Among 11 crystals of space group I-42m that contain tellurium, one with a density of 4.503 g/cm³, within 0.090 g/cm³, is sought. Calculations use HSE06 in the unnamed code, one candidate per run. Each candidate's mean atomic mass is known in advance:

```
candidate   mean atomic mass (u)
Al4GeSb2Te                 68.96
NaZn2AlTe4                 86.39
Ga4GeSb2Te                 90.33
Li2CdSiTe4                 83.10
Zn2AlAgTe4                 97.00
Al2CuAgTe4                 91.97
Cu2HgSiTe4                108.27
Ca2AlAgTe4                 90.68
Mn2GaAgTe4                 99.73
Zn2GaCuTe4                 96.80
GaAgHg2Te4                136.15
```

Earlier results for crystals of space group I-42m that contain tellurium mostly pair a higher mean atomic mass with a higher density. The next candidate is chosen on that basis. The search starts with Zn2GaCuTe4: density is 5.674 g/cm³. To bring the value down, Al4GeSb2Te (mean atomic mass 68.96 u, so lower) is tried: 4.076 g/cm³. Linear estimate: mean atomic mass near 76.40 u. The nearest remaining candidate, Li2CdSiTe4 at 83.10 u, gives 4.533 g/cm³. That meets the target within the tolerance. This crystal is the one sought, and the search ends here.